This search looks for the pressure that brings the volume per atom of NbAu2 (P6/mmm) to 16.09 Å³ within 0.05 Å³, using SIESTA with LDA. The settings available for a run are 0, 4, 8 and 12 GPa, and nothing in between.

Our first setting is 12 GPa, which gives 15.76 Å³. So far the value is too low, and pressure lowers the volume per atom. That points to 8 GPa as the next setting, and it gives 15.99 Å³. Still short of the target after a step in the right direction. At 4 GPa, further along, the value is 16.23 Å³. The closest result is 15.99 Å³, from 8 GPa, but it is still outside the tolerance. The target 16.09 Å³ lies between the results for the neighbouring settings 4 GPa and 8 GPa, and a linear estimate places it at about 6.3 GPa.